Which biaxial strain in the (001) plane brings the density of V2RuWO10 (Pmn2_1) to 4.170 g/cm³, within 0.004 g/cm³? The answer is sought with r2SCAN in the unnamed plane-wave code. Calculations are available only at the following settings: 0, +1, +2 and +3 %.

We start at 0 % and obtain 4.201 g/cm³. The value so far is too high. Since stretching a crystal usually lowers its density, the next run moves to +1 %, which gives 4.169 g/cm³.

The result is close enough to the target of 4.170 g/cm³, and the search stops here. Interpolating between the runs puts the exact value of 4.170 g/cm³ at about +0.97 %.